Goal: a band gap of 2.29 eV, within 0.05 eV, among 12 crystals of space group R3m. Candidates are run singly with optB88-vdW in SIESTA.

The mean nearest-neighbour distance of each candidate is known from earlier calculations and is listed below.

| candidate | mean nearest-neighbour distance (Å) |
|---|---|
| PbTiO3 | 2.025 |
| WMoS4 | 2.433 |
| NbSbCl | 2.699 |
| GaSe | 2.498 |
| ScSbTeSe2 | 2.828 |
| CdHgSeS | 2.603 |
| Zn4CdSe2S3 | 2.388 |
| ZnSe | 2.472 |
| In5As3P2 | 2.630 |
| In5Sb4As | 2.816 |
| AlNiIrRu | 2.479 |
| ScSbTe2Se | 2.900 |

Earlier results for crystals of space group R3m mostly pair a larger mean nearest-neighbour distance with a smaller band gap. The next candidate is chosen on that basis.

Starting with AlNiIrRu, the calculated band gap is 0.00 eV.

The result is below target. Next is PbTiO3, with a smaller mean nearest-neighbour distance of 2.025 Å, giving 2.27 eV.

That meets the target within the tolerance. This crystal is the one sought, and the search ends here.